Using PBE+SOC in Elk, we went through 9 crystals that contain oxygen one candidate at a time, looking for one with a band gap of 1.475 eV, within 0.100 eV. Before the calculations reported here, each structure was relaxed with PBEsol. For guidance we list the known mean atomic mass of each candidate:

| candidate | structure | mean atomic mass (u) |
|---|---|---|
| AlBiO3 | cubic perovskite | 57 |
| AlBiO3 | P4mm | 57 |
| CeO | rock salt | 78 |
| MgO | rock salt | 20 |
| BaTiO3 | cubic perovskite | 47 |
| SrO | rock salt | 52 |
| WO3 | ReO3 type | 58 |
| SrTiO3 | cubic perovskite | 37 |
| CaTiO3 | cubic perovskite | 27 |

For crystals that contain oxygen, earlier results indicate that the band gap is mostly smaller where the mean atomic mass is higher. We rely on this when choosing candidates.

For SrO, the first candidate, we obtain 3.292 eV.

The value lies above the target, so we move to CeO, whose higher mean atomic mass of 78 u should help. It gives 0.000 eV.

This is too low, so we turn to a crystal with a lower mean atomic mass: WO3, whose mean atomic mass is 58 u. It gives 0.435 eV.

Since the value is too low, the next candidate should have a lower mean atomic mass. We chose AlBiO3 (cubic perovskite), with 57 u, and found 1.453 eV.

This is close enough to 1.475 eV to satisfy the tolerance, and we take this crystal as the result.